## A hunt through crystals of space group C2 for a given transverse speed of sound

There are 9 crystals of space group C2 to choose from. We want one with a transverse speed of sound of 1.728 km/s, give or take 0.060 km/s. Each candidate is calculated in turn with MACE-MPA-0+D3(BJ) in MACE. Earlier calculations give the mean nearest-neighbour distance of each candidate. The table lists them.

| candidate | mean nearest-neighbour distance (Å) |
|---|---|
| HfSi2GeO8 | 1.6690 |
| Hg3SeS2 | 2.4455 |
| Si2CO6 | 1.4926 |
| Ti2CO6 | 1.5782 |
| Al3As2PO12 | 1.6663 |
| ScHf2AlO7 | 1.9004 |
| AlGaP2Se8 | 2.2625 |
| Ge3SnO7 | 1.8284 |
| K2BiSbO4 | 2.2234 |

The choice follows a trend seen in earlier results for crystals of space group C2. In these crystals, the transverse speed of sound mostly falls as the mean nearest-neighbour distance rises. A larger mean nearest-neighbour distance usually means a lower transverse speed of sound.

The first candidate is HfSi2GeO8. Its transverse speed of sound comes out at 2.271 km/s. The result is above the target. We turn to a crystal with a larger mean nearest-neighbour distance: Ge3SnO7, at 1.8284 Å. Its result is 2.907 km/s. The result for Ge3SnO7 moved away from the target, against the rule of thumb. So the mean nearest-neighbour distance is not all that counts. The search goes on. To bring the value down, we need a larger mean nearest-neighbour distance. K2BiSbO4 has 2.2234 Å and gives 1.923 km/s. A linear estimate puts the ideal mean nearest-neighbour distance at about 2.3017 Å. Among those left, AlGaP2Se8 is nearest with 2.2625 Å. It gives 1.755 km/s. This is the crystal the search was looking for.